Screening crystals that contain oxygen for a target phonon-limited hole mobility at 300 K

r2SCAN calculations in VASP, done one candidate at a time, are used to find which of 8 crystals that contain oxygen has a phonon-limited hole mobility at 300 K within 2.0 cm²/(V s) of 114.3 cm²/(V s). Mobilities combine HSE06 bands (VASP) with GGA electron–phonon couplings (Quantum ESPRESSO).

From earlier calculations we already know the band gap of every candidate, as the following table shows.

\begin{tabular}{lrr}
\hline
candidate & structure & band gap (eV) \\
\hline
ZrSeO & P4/nmm & 1.01 \\
ScAuO2 & R-3m & 2.21 \\
ZrSO & P4/nmm & 1.19 \\
ZrTeO & P4/nmm & 0.90 \\
Al2CO & I-42d & 2.30 \\
HfTiN2O & I4mm & 1.40 \\
Hf2N2O & I4/mmm & 2.38 \\
Al2CO & P-4m2 & 1.40 \\
\hline
\end{tabular}

We can use a trend from earlier results for crystals that contain oxygen: those with a larger band gap mostly show a lower phonon-limited hole mobility at 300 K.

We start with ZrSeO, which gives 174.8 cm²/(V s). Since the result is above the target, the next candidate should have a larger band gap. We choose ScAuO2 (2.21 eV), which gives 87.4 cm²/(V s). Since the result is below the target, the next candidate should have a smaller band gap. We choose HfTiN2O (1.40 eV), which gives 76.5 cm²/(V s). This goes against the rule: HfTiN2O is further from the target, not closer. The band gap evidently does not decide everything, and the search goes on. Because the last result is too low, the next choice is ZrSO, a crystal with a smaller band gap (1.19 eV). It gives 114.5 cm²/(V s). With this result inside the tolerance, the search stops here, after four runs.